## Finding the biaxial strain in the (001) plane that gives VCrS4 (P2/m) a chosen density

The aim is to find the biaxial strain in the (001) plane that brings the density of VCrS4 (P2/m) to 3.903 g/cm³ within 0.008 g/cm³. We calculate this with PBE+D3(BJ) in VASP. We compute this quantity only at -2, -1, 0, +1 and +2 %.

At 0 %, the calculation yields 3.970 g/cm³. Because stretching a crystal usually lowers its density and the present value is too high, we choose +1 % as the next setting. It gives 3.929 g/cm³. Drawing a straight line through the two latest results places the target at about +1.6 %. At the nearest setting, +2 %, we find 3.906 g/cm³. This result lies within the tolerance, and the search ends.